### Screening crystals with the wurtzite structure by lattice parameter c

Search across 10 crystals with the wurtzite structure. Target lattice parameter c: 6.4853 Å ± 0.0800 Å. Each candidate is run with PET-MAD-S 1.6+D3(BJ) in UPET 0.3.1. Available beforehand: mean atomic mass for every candidate.

\begin{tabular}{lr}
\hline
candidate & mean atomic mass (u) \\
\hline
GaSb & 96 \\
InP & 73 \\
CuCl & 49 \\
AlN & 20 \\
ZnO & 41 \\
GeC & 42 \\
AuCl & 116 \\
CuBr & 72 \\
BP & 21 \\
LiBr & 43 \\
\hline
\end{tabular}

Guide for the selection: in earlier results for crystals with the wurtzite structure, mean atomic masses and lattice parameters c mostly rise together. The first crystal calculated is AuCl, with a lattice parameter c of 8.4315 Å. This is too high, so a crystal with a lower mean atomic mass comes next: CuCl, whose mean atomic mass is 49 u. It gives 6.2209 Å. The result is below target, so CuBr, with a higher mean atomic mass of 72 u, is next. It gives 6.5231 Å. Target met. This crystal ends the search after three runs.